**Finding the uniaxial strain along y that gives NbN (rock salt) the wanted pressure**

The question here is what uniaxial strain along y brings the pressure of NbN (rock salt) to -3.6 GPa, to within 0.3 GPa. Calculations with r2SCAN in the unnamed code answer it. Calculations were possible at -0.92, +0.86, +1.13 and +2.83 %, and at no other settings.

Starting point +2.83 %, result -8.0 GPa.

Stretching a crystal lowers the pressure in it. Given that the value is too low, +1.13 % is the sensible next setting, and it gives -3.4 GPa.

Good enough. The search ends here, after two runs in total.

An interpolation between runs puts exactly -3.6 GPa at about +1.204 %.